# Selecting from crystals that contain tantalum by density of states near the Fermi level

Among 10 crystals that contain tantalum, one with a density of states near the Fermi level within 0.020 states/eV per atom of 0.325 states/eV per atom is sought. Calculations with LDA in Quantum ESPRESSO 7.5 are run for one candidate at a time. The table below lists the mean nearest-neighbour distance of each candidate, taken from earlier calculations.

```
candidate  structure  mean nearest-neighbour distance (Å)
TaB2          P6/mmm                               1.9832
TaSi           I-4m2                               2.4989
TaNbO4          Cmmm                               1.9993
TaS2             R3m                               2.4439
TaPd          P4/nmm                               2.6651
TiTaCu2         Pmmm                               2.6352
Zr2TaNbN4      P-6m2                               2.1989
TaMoC2         P-3m1                               2.2038
Ca2TaSnO6     P4/mmm                               2.1398
Ta2VCN2         Amm2                               1.9821
```

The choice of candidates follows a pattern seen in earlier results for crystals that contain tantalum: a larger mean nearest-neighbour distance mostly comes with a higher density of states near the Fermi level. Starting with TaSi, the calculation gives 0.508 states/eV per atom. That is too high, so a crystal with a smaller mean nearest-neighbour distance comes next: TaMoC2, with 2.2038 Å. It gives 0.559 states/eV per atom. The result for TaMoC2 moved away from the target, against the rule of thumb, so mean nearest-neighbour distance is not all that counts. The search goes on. Since the value is above the target, a candidate with a smaller mean nearest-neighbour distance is chosen: Ta2VCN2, at 1.9821 Å. Its result is 0.202 states/eV per atom. A straight line through the last two results puts the target at a mean nearest-neighbour distance of about 2.0585 Å. Of the remaining candidates, TaNbO4 comes nearest (1.9993 Å), and it gives 0.464 states/eV per atom. Since the value is above the target, a candidate with a smaller mean nearest-neighbour distance is chosen: TaB2, at 1.9832 Å. Its result is 0.324 states/eV per atom. The target of 0.325 states/eV per atom is met by TaB2, at 0.324 states/eV per atom, and the search ends after five runs.